Screening of crystals that contain gallium for longitudinal speed of sound

The objective is to find, among 14 crystals that contain gallium, a crystal whose longitudinal speed of sound is 5.8 km/s within 0.2 km/s. Each candidate is calculated separately with PET-OMAD-S+D3(BJ) in UPET. The table below lists the volume per atom of each candidate, as known from earlier calculations.

```
candidate,structure,volume per atom (Å³)
AlGa2N3,I-4m2,10.9
ScAl4GaIn2N8,Cm,12.0
Al5GaSb2P4,Cm,22.3
AlGa3BiAs3,Amm2,24.0
Sc2Al3GaN6,P3m1,9.2
Y2ScGaN4,P2/m,12.1
Zn6AlGa2BN8,P1,12.9
GaIn2Sb2As,Imm2,29.2
YSc5GaN7,Cm,11.1
Al3Ga2In5As10,Pm,24.7
YGaN2,Pmc2_1,13.9
Ga2In3AsP4,Imm2,23.0
Sc2AlGa2N5,R3m,9.7
Al2GaSb2As,I-4m2,25.9
```

Among crystals that contain gallium, a larger volume per atom has in earlier results mostly gone with a lower longitudinal speed of sound. The choice of candidates is guided accordingly. A first calculation, for YSc5GaN7, gives 8.6 km/s. Since the result exceeds the target, the next candidate should have a larger volume per atom. This is Al5GaSb2P4 (22.3 Å³), which gives 5.8 km/s. This is the crystal in question, and no further candidates are examined.